Which of these 8 crystals of the Cu3Au type has a Debye temperature of 435 K, within 10 K? We calculate the Debye temperature for one candidate at a time, using PBEsol in VASP 6.6.1. Before we start, the table shows the known mean atomic mass of every candidate.

```
candidate	mean atomic mass (u)
GaAu3	165.16
SrPb3	177.30
Li3Ag	32.17
AlCu3	54.41
Pd3Sn	109.49
LuTl3	197.03
NbRh3	100.41
Fe3Ge	60.04
```

We can use a trend seen in earlier results for crystals of the Cu3Au type. Those with a higher mean atomic mass mostly have a lower Debye temperature, which tells us where to look.

Our first candidate, SrPb3, gives 166 K.

Too low. So we look for a lower mean atomic mass and choose Fe3Ge, at 60.04 u. Its result is 431 K.

This crystal matches the target of 435 K, so we are done after two runs.